Which of 9 crystals that contain antimony has a Fermi velocity of 5.5 ×10⁵ m/s, within 0.2 ×10⁵ m/s? The Fermi velocity is calculated with PW91 in GPAW, one candidate at a time. Geometries come from a prior relaxation with PBEsol. The candidates, with their known mean atomic mass:

```
candidate  structure  mean atomic mass (u)
In2SbCl         R-3m                  96.7
AlGaSbN          R3m                  58.1
AgSbS2          Pmmm                  73.4
SbTe       NiAs type                 124.7
BSbN2           P3m1                  40.1
GaInSbN         Pmm2                  80.1
GaSb       CsCl type                  95.7
NiSb       NiAs type                  90.2
InSb       CsCl type                 118.3
```

In earlier results for crystals that contain antimony, the Fermi velocity is mostly higher where the mean atomic mass is higher. Candidates are chosen accordingly. First candidate: BSbN2, giving 4.4 ×10⁵ m/s. Too low, hence a higher mean atomic mass. AlGaSbN, at 58.1 u, gives 5.5 ×10⁵ m/s. The value falls inside the tolerance, so the search stops with this crystal.